The question here is which of 15 crystals that contain phosphorus reaches an effective electron mass of 0.253 mₑ, give or take 0.020 mₑ. We calculated the effective electron mass one candidate at a time, using PBE+D3(BJ) in CP2K. We did not relax the structures in this step. They had already been relaxed with PBEsol.

Here are the band gaps of all the candidates, as found in earlier calculations.

| candidate | structure | band gap (eV) |
|---|---|---|
| Al4InAs3P2 | R3m | 0.8 |
| Al3Ga3Sb5P | Cm | 0.4 |
| Ga3In3AsP5 | Cm | 0.4 |
| AlGaSbP | Cm | 0.4 |
| LiInPI | R3m | 0.7 |
| AlIn5As3P3 | P3m1 | 0.4 |
| Cs4Si2As3P | Cm | 1.1 |
| GaBP2 | P-4m2 | 0.4 |
| GaB3P4 | P-43m | 0.5 |
| AlGaInP3 | P3m1 | 1.2 |
| Al3AsP2 | P3m1 | 1.4 |
| Al2AsP | R3m | 1.4 |
| Ga5As3P2 | R3m | 0.9 |
| Al8As7P | P3m1 | 1.7 |
| Cs4Si2AsP3 | Cm | 1.2 |

For crystals that contain phosphorus, a larger band gap usually goes along with a larger effective electron mass, based on earlier results. This helped us choose the next candidate.

For LiInPI, our first candidate, we get an effective electron mass of 0.384 mₑ.

The value is above the target, so we picked Al3Ga3Sb5P, which has a smaller band gap (0.4 eV). Its result is 0.200 mₑ.

Drawing a straight line through the two latest results, we expect the target near a band gap of 0.5 eV. The closest remaining candidate is GaB3P4 at 0.5 eV, which gives 0.240 mₑ.

That is close enough, so this is the one.